Finding the share of S replaced by Te at which SnPb3S4 (P4/mmm) reaches a target lattice parameter a

To answer at which share of S replaced by Te the lattice parameter a of SnPb3S4 (P4/mmm) reaches 4.5432 Å within 0.0200 Å, runs with PBE in Quantum ESPRESSO 7.5 are carried out. Within this work, runs are possible at 0, 25, 50, 75 and 100 % and at no other settings.

Starting at 100 %, the calculation gives 4.6108 Å. A value that is too high at an end of the range leaves just one direction to go. So the search moves to 75 %. This run gives 4.5477 Å. The tolerance is satisfied at this point, which concludes the search.